## Screening crystals that contain tin for a target elastic constant C11

Among 11 crystals that contain tin, which reaches an elastic constant C11 of 109.2 GPa to within 8.0 GPa? UPET calculations with PET-MAD-S 1.6, one candidate at a time, will tell. The mean nearest-neighbour distance of each candidate is known from earlier calculations:

```
candidate    structure  mean nearest-neighbour distance (Å)
Ag2SnBi          P-6m2                               3.0019
SnPbTeS            R3m                               3.0177
Si4Ge5Sn3         P3m1                               2.4761
Si4SnC3           P3m1                               1.9499
NaSnIBr2        P4/mmm                               3.1517
SiSn             P-3m1                               2.5528
MoSn3S8           R-3m                               2.4955
BeSnP2           I-42d                               2.2804
Si3Ge3Sn2C2        R3m                               2.2017
TaSnC2          P6_3mc                               2.0998
Ti2GeSnC2         P3m1                               2.1203
```

The mean nearest-neighbour distance serves as a guide here, since earlier results for crystals that contain tin show that a larger mean nearest-neighbour distance mostly comes with a lower elastic constant C11.

1. We start with Ti2GeSnC2 and obtain 163.3 GPa.
2. The result is above the target. We move to a larger mean nearest-neighbour distance and take Si4Ge5Sn3 (2.4761 Å), which gives 110.9 GPa.

This crystal matches the target value 109.2 GPa, so the search stops after two runs.